Among 10 films with (11-20) faces that contain sulfur, one is sought whose ionisation energy lies within 0.050 eV of 4.752 eV. Candidates are calculated one after the other, using HSE06 in VASP 6.6.1. All calculations start from structures that had been relaxed with r2SCAN.

Earlier calculations provide these values of the band gap:

| candidate | crystal structure | film | band gap (eV) |
|---|---|---|---|
| CdHgTeS(11-20) | P3m1 | 4.4 Å | 2.66 |
| KBiS2(11-20) | R-3m | 10.4 Å | 1.80 |
| Cd4Te2SeS(11-20) | R3m | 4.4 Å | 2.81 |
| CdPb4Te4S(11-20) | R3m | 4.4 Å | 1.86 |
| NaYbS2(11-20) | R-3m | 5.8 Å | 2.81 |
| Cd2TeS(11-20) | R3m | 8.7 Å | 2.25 |
| Be4CdSe2S3(11-20) | R3m | 3.6 Å | 4.25 |
| CdHgSeS(11-20) | P3m1 | 6.4 Å | 2.35 |
| ZnHgSeS(11-20) | R3m | 8.1 Å | 2.09 |
| Zn2BeSe2S(11-20) | P3m1 | 7.6 Å | 3.59 |

For films with (11-20) faces that contain sulfur, the band gap and the ionisation energy mostly rise together. Earlier results show this. The choice of the next candidate follows it.

Starting with CdPb4Te4S(11-20) gives 5.282 eV. Above the target. The search turns to KBiS2(11-20), whose band gap is 1.80 eV, a smaller value. Its result is 4.762 eV. This crystal is the one sought. The search ends.